Search among crystals of three elements for a crystal with a set volume per atom

The question addressed is which of 12 crystals of three elements has a volume per atom of 13.9 Å³, within 0.5 Å³. The volume per atom is calculated one candidate at a time with PBE in VASP. The table below lists the known mean atomic mass of each candidate.

<table>
<tr><th>candidate</th><th>structure</th><th>mean atomic mass (u)</th></tr>
<tr><td>PrCr2B2</td><td>Fddd</td><td>53</td></tr>
<tr><td>Zn9Cr2Si3</td><td>P-3m1</td><td>55</td></tr>
<tr><td>TbAl3Ni2</td><td>P6/mmm</td><td>60</td></tr>
<tr><td>Y3Ni3Sb4</td><td>I-43d</td><td>93</td></tr>
<tr><td>LiNbO3</td><td>cubic perovskite</td><td>30</td></tr>
<tr><td>ZnSn2O5</td><td>Cmcm</td><td>48</td></tr>
<tr><td>AgPtRu4</td><td>P4/mmm</td><td>118</td></tr>
<tr><td>Sm6AlCo2</td><td>Immm</td><td>116</td></tr>
<tr><td>CaPbF4</td><td>R-3m</td><td>54</td></tr>
<tr><td>NiPd3Sb12</td><td>R-3</td><td>115</td></tr>
<tr><td>Li6GaIn5</td><td>P3m1</td><td>57</td></tr>
<tr><td>TiVGe2</td><td>Pmmm</td><td>61</td></tr>
</table>

Earlier results for crystals of three elements show that those with a higher mean atomic mass mostly have a larger volume per atom. This trend is used to guide the choice of candidates.

A first calculation was made for TiVGe2, giving 15.4 Å³. That is too high, so the next candidate should have a lower mean atomic mass: PrCr2B2, with a mean atomic mass of 53 u. It gives 14.2 Å³. This crystal is therefore taken to be the one sought, and the search is concluded after two runs.